The aim here is to find the pressure at which the density of HfWO5 (I4mm) comes to 5.472 g/cm³, within 0.030 g/cm³. Each step is an r2SCAN calculation run in VASP. Since calculations could be done at 0, 4, 8 and 12 GPa only, the question must be answered among these values.

Starting at 8 GPa, we find 5.812 g/cm³.

At present the result is too high. We know that pressure raises the density, and this points towards 0 GPa. That setting gives 5.473 g/cm³. That is close enough to 5.472 g/cm³, and the search stops after two runs.